The strain along [11-20] under uniaxial stress is varied for Cu5AgCl6 (P3m1). The aim is a mean nearest-neighbour distance of 2.2931 Å, with a tolerance of 0.0005 Å. UPET computes each run with PET-OMat-S+D3(BJ). The available settings are -1.5, -0.75, 0, +0.75 and +1.5 %. No others can be used.

We start at 0 %. The result is 2.2908 Å. The value so far is too low. We know that stretching a crystal usually moves its atoms apart. The next setting is therefore +1.5 %. It gives 2.2944 Å. Draw a straight line through the last two points. It meets the target near +0.96 %. At +0.75 %, the closest setting, we get 2.2920 Å. No available setting meets the target of 2.2931 Å. It falls between the results for +0.75 % and +1.5 %. These two settings are neighbours. Neither is close enough. The nearer one is +0.75 % at 2.2920 Å. Linear interpolation puts the target near +1.09 %.